A screen of films with (100) faces that contain germanium by ionisation energy

Our aim was to find a candidate among 11 films with (100) faces that contain germanium with an ionisation energy within 0.100 eV of 3.869 eV. The calculations were done one crystal at a time in VASP 6.6.1 with PBE. Here are the band gaps of all the candidates, as found in earlier calculations.

```
candidate,crystal structure,film,band gap (eV)
GeO2(100),rutile,6.7 Å,2.2
SiGeO4(100),Cmmm,9.2 Å,2.3
GeTe(100),Pnma,18.0 Å,0.6
Sr3Cd3Ge3Te8S4(100),–,"13 Å, S at the surface",0.8
Mg6SiGe2(100),Immm,9.1 Å,0.3
LiGeBO4(100),I-4,9.1 Å,3.3
Si3Ge2(100),C2/m,"5.7 Å, H-capped",1.6
Si2GeC(100),Pmn2_1,3.4 Å,0.8
Ge4Sn(100),C2/m,"6.1 Å, H-capped",1.1
Si2Ge(100),C2/m,"11.8 Å, H-capped",1.0
Si2Ge3Sn(100),Pmn2_1,"6.2 Å, H-capped",1.4
```

Our choice was guided by earlier results for films with (100) faces that contain germanium, where those with a larger band gap mostly also have a higher ionisation energy. The first candidate is Si2GeC(100), and its ionisation energy comes out as 4.858 eV. Since this is too high, the next candidate should have a smaller band gap. We chose Mg6SiGe2(100) (0.3 eV) and got 3.817 eV. So this is the crystal we were looking for.